The aim is to find the biaxial strain in the (001) plane at which the in-plane stress of SiGe5N8 (Pm) reaches −5.911 GPa, within 0.600 GPa. Calculations with PET-MAD-S 1.6+D3(BJ) in UPET are used to answer this. Calculations are available only at -1.5, -0.75, +0.75 and +1.5 %, so the question can be answered only for these settings.

The search begins at −0.75 %, where the result is −2.954 GPa.

As the result is too high and more stretching needs more tensile stress, the search moves to −1.5 %. That run gives −5.942 GPa.

Since the target of −5.911 GPa is met within the tolerance, the search stops here.